Matching a desired density across crystals of space group C2

The aim is to identify one of 14 crystals of space group C2 with a density of 3.1 g/cm³, accurate to 0.3 g/cm³, and PBE calculations in the unnamed plane-wave code are carried out candidate by candidate.

For all candidates the mean atomic mass is available in advance, as the following table shows.

| candidate | mean atomic mass (u) |
|---|---|
| CdSe | 95.7 |
| Hg2O | 139.1 |
| Pd2Bi2Te | 151.7 |
| Si2GeO6 | 25.0 |
| AlN | 20.5 |
| Al2B3P5 | 24.1 |
| MoSi7 | 36.6 |
| HfIn4SiO6 | 63.5 |
| HfSi2O6 | 36.7 |
| ZnS4 | 38.7 |
| CdHg2O3 | 93.6 |
| Se | 79.0 |
| TiSn2O6 | 42.4 |
| Cu2H3 | 26.0 |

The choice of candidates was guided by earlier results for crystals of space group C2, in which a higher mean atomic mass is mostly accompanied by a higher density. Pd2Bi2Te is taken as the first candidate and yields 9.8 g/cm³. Too high a result leads next to TiSn2O6, whose mean atomic mass of 42.4 u is lower, and the calculation gives 5.6 g/cm³. The value lies above the target, which points to a candidate whose mean atomic mass is lower. For AlN, with 20.5 u, the result is 2.7 g/cm³. A straight line through the last two points indicates a mean atomic mass of about 23.5 u, and Al2B3P5, whose mean atomic mass of 24.1 u is the nearest among the rest, returns 2.7 g/cm³. Too low a result leads next to Cu2H3, whose mean atomic mass of 26.0 u is higher, and the calculation gives 5.8 g/cm³. As the result exceeds the target, the search turns to a crystal with a lower mean atomic mass, namely Si2GeO6 (25.0 u), and obtains 3.0 g/cm³. The crystal thus satisfies the requirement, and the search concluded after six runs.